# Finding the isotropic strain that gives MgS (rock salt) the wanted minimum direct gap

In this exercise, the isotropic strain is varied until the minimum direct gap of MgS (rock salt) lies within 0.07 eV of 4.79 eV. The minimum direct gap is calculated with PBE in the unnamed plane-wave code. The settings that can be run are -4.4, -2.62, -0.35, 0 and +0.81 %, and nothing in between.

A first calculation at -0.35 % yields 3.69 eV. At this point the result is too low, but one run cannot show the direction. A second run at -4.4 % yields 4.74 eV. Since this is within the tolerance, no further runs are needed. In total the search took two runs.